The mean nearest-neighbour distance of BiSbTeSe2 (single layer) is to be brought to 2.886 Å (tolerance 0.001 Å) by varying the strain along a shortest lattice vector under uniaxial stress. Each run uses PET-MAD-S 1.6+D3(BJ) in UPET. Only the following settings are open for runs: 0, +1, +2 and +4 %.

Starting at 0 %, the result is 2.891 Å.

The starting setting was the end of the available range, and its value was too high. The search can move in one direction only. Next: +2 %, giving 2.886 Å. That meets the target 2.886 Å within tolerance. Search stopped after two runs.